To find the pressure that gives CoNi2RuSi8 (Cmmm) a volume per atom of 12.789 Å³ (within 0.040 Å³), I ran VASP 6.6.1 with PBE at several settings. We can only run it at 0, 4, 8 and 12 GPa.

The first run, at 0 GPa, gave 13.647 Å³. We are too high at this point. It is known that pressure lowers the volume per atom. That points to 8 GPa, which gives 13.025 Å³.

From the last two runs, a linear estimate gives roughly 11.0 GPa. So I ran 12 GPa, the nearest setting. That gave 12.775 Å³. This lies within the tolerance of the target. The search took three runs.

All runs are in the table below, first to last.

```
pressure (GPa)  volume per atom (Å³)
0                             13.647
8                             13.025
12                            12.775
```